Tuning the minimum direct gap of InCuI4 (C2/m) by pressure

For InCuI4 (C2/m), the pressure that gives a minimum direct gap of 0.623 eV, within 0.020 eV, is sought with HSE06 calculations in PySCF 2.15.1. Structures were relaxed beforehand with r2SCAN+D3(BJ). The search is limited to runs at 0, 2, 4 and 8 GPa.

The first run, at 8 GPa, gives 0.477 eV. The first run used the extreme setting and gave a value that is too low, so only settings on one side remain. The next is 2 GPa, which gives 0.710 eV. On a straight line through the last two points, the target lies at about 4.2 GPa. A run at the nearest setting, 4 GPa, gives 0.624 eV. This is within tolerance of the target, 0.623 eV, and the search ends after three runs.